### Target lattice parameter c for Mn2CoIr (C2/m): a scan over pressure

At which pressure does Mn2CoIr (C2/m) have a lattice parameter c of 4.317 Å, to within 0.002 Å? We address this with PET-OMat-S calculations in UPET. Runs were possible only at the settings 0, 2.5, 5 and 7.5 GPa.

The starting point is 2.5 GPa. It gives 4.335 Å. The value obtained so far is too high. Since pressure usually shortens the lattice parameters, the search moves to 5 GPa. This run gives 4.318 Å. The result falls within the tolerance. In total, the search took two runs.